Which of 11 crystals of space group Pmmm that contain sulfur has a volume per atom of 21.43 Å³, within 0.40 Å³? Candidates are calculated one after another with MACE-MPA-0, run in MACE.

The candidates, with their known mean atomic mass:

| candidate | mean atomic mass (u) |
|---|---|
| Ge3SnS4 | 58.10 |
| Pb8Se5S3 | 134.29 |
| Na3InS2 | 41.32 |
| ZrHfSiSnS8 | 56.08 |
| Cd3Ge3Te5S | 102.10 |
| SiGeSn2S8 | 49.55 |
| CaMgSO | 28.11 |
| SrCuSO | 49.81 |
| PdPtS2 | 91.41 |
| Cd3Pb3Te5S | 135.74 |
| CaPdSO | 48.64 |

Previous results for crystals of space group Pmmm that contain sulfur indicate that a higher mean atomic mass mostly comes with a larger volume per atom. Candidates were chosen with this in mind.

A first calculation, for SrCuSO, gives 18.50 Å³.

The value lies below the target. A higher mean atomic mass is therefore sought, and Ge3SnS4, at 58.10 u, gives 21.49 Å³.

This crystal meets the target. The search was completed in two runs.